**Searching crystals that contain silicon for a target maximum zone-centre phonon frequency without LO shift**

We look for a maximum zone-centre phonon frequency without LO shift of 635.0 cm⁻¹, within 30.0 cm⁻¹, among 11 crystals that contain silicon. Each candidate is calculated in turn with AM05 in VASP.

Below, the candidates are listed with their known mean atomic masses.

```
candidate          structure  mean atomic mass (u)
Si5Ge3                  Pmm2                    45
Si5Ge3                  Cmm2                    45
RuSi2               fluorite                    52
SiGe                    Pmma                    50
Ti2Pt2SiGe             P-4m2                    98
Sr2SiO4               I4/mmm                    38
TiSiO4                 F-43m                    23
ZrSiO4                 F-43m                    31
Si7Sn                  P-43m                    39
SiO2                    Pa-3                    20
SrSiO3      cubic perovskite                    33
```

To choose among the candidates, we use what earlier results show for crystals that contain silicon: a higher mean atomic mass mostly comes with a lower maximum zone-centre phonon frequency without LO shift.

For Ti2Pt2SiGe, the first candidate, the result is 340.1 cm⁻¹.

Below the target. Next is SiGe, with a mean atomic mass of 50 u, which is lower. The calculation gives 478.1 cm⁻¹.

The result is too low. We move to a crystal with a lower mean atomic mass, Si7Sn (39 u), which gives 474.3 cm⁻¹.

Si7Sn does not follow the rule of thumb: its result is further from the target. Other factors besides mean atomic mass play a part, so we go on. Since the value lies below the target, we take TiSiO4, whose mean atomic mass is lower at 23 u. Its result is 1070.1 cm⁻¹.

From the last two results, a straight line meets the target at a mean atomic mass of roughly 35 u. Among those left, SrSiO3 is nearest with 33 u, and its result is 620.2 cm⁻¹.

This crystal is the one that was looked for, so the search stops here.